For BaS (rock salt), the question was which pressure would bring the band gap to 2.428 eV, within 0.009 eV. Runs with rSCAN in GPAW 26.7.0 were made to settle it. Runs could be carried out only at 0, 2, 4 and 6 GPa, so the search was restricted to these settings.

The search started with a run at 0 GPa, which gave 2.491 eV. With the first run at the end of the available range and its result too high, every remaining candidate lay on one side. We took 4 GPa next and obtained 2.364 eV. Treating the last two results as lying on a straight line gave an estimate of about 2.0 GPa, so the next run was made at 2 GPa, yielding 2.426 eV. At 2 GPa, the value of 2.426 eV met the target, and three runs had been needed in all.